**Screening films with (10-10) faces for a target surface energy**

The question is which of 8 films with (10-10) faces has a surface energy of 0.565 J/m², within 0.100 J/m². I calculate the surface energy with PBE in GPAW, one candidate at a time.

For each candidate, the mean nearest-neighbour distance is known from earlier calculations:

| candidate | crystal structure | film | mean nearest-neighbour distance (Å) |
|---|---|---|---|
| NbVC2(10-10) | R-3m | 5.3 Å | 1.9727 |
| Sn2PbS3(10-10) | P-3m1 | 3.6 Å | 2.5699 |
| ZrTaB2(10-10) | R-3m | 4.8 Å | 2.0949 |
| InP(10-10) | wurtzite | 10.9 Å | 2.5334 |
| Al6CuPt2(10-10) | P-3m1 | 10.8 Å | 2.4976 |
| LiI(10-10) | wurtzite | 7.9 Å | 2.6911 |
| K2Si2Pb2O7(10-10) | P-3 | 9.9 Å | 1.9040 |
| KAu2(10-10) | P6_3/mmc | 10.0 Å | 3.0219 |

Earlier results for films with (10-10) faces show that those with a larger mean nearest-neighbour distance mostly have a lower surface energy. This relation guides the choice among the candidates. Starting with Sn2PbS3(10-10), I obtain a surface energy of 0.337 J/m². The value lies below the target, which points to a smaller mean nearest-neighbour distance. The next candidate is Al6CuPt2(10-10), with 2.4976 Å, and it yields 1.509 J/m². The straight line through the last two results meets the target near a mean nearest-neighbour distance of 2.5558 Å, so I ran InP(10-10), whose mean nearest-neighbour distance of 2.5334 Å is the closest left. It gives 0.516 J/m². That is within tolerance of the target, so this is the crystal the search was for.